### Thickness of a film with (10-10) faces and the ionisation energy of AlN (P6_3/mmc)

Target: an ionisation energy of 4.82 eV ± 0.01 eV for AlN (P6_3/mmc), by adjusting the thickness of a film with (10-10) faces. Calculations: PBEsol+D3(BJ), GPAW 26.7.0. The crystal structures were relaxed beforehand with r2SCAN. The calculations can be run at 8.6, 11.4, 14.3 and 17.2 Å and at no other settings.

A first run at 14.3 Å yields 4.64 eV. That is too low, and one run does not show which way to go, so a second run is made at 11.4 Å. It gives 4.70 eV. The change was in the right direction but too small. A run at 8.6 Å yields 4.82 eV. This is within tolerance: 8.6 Å gives 4.82 eV against a target of 4.82 eV, after three runs.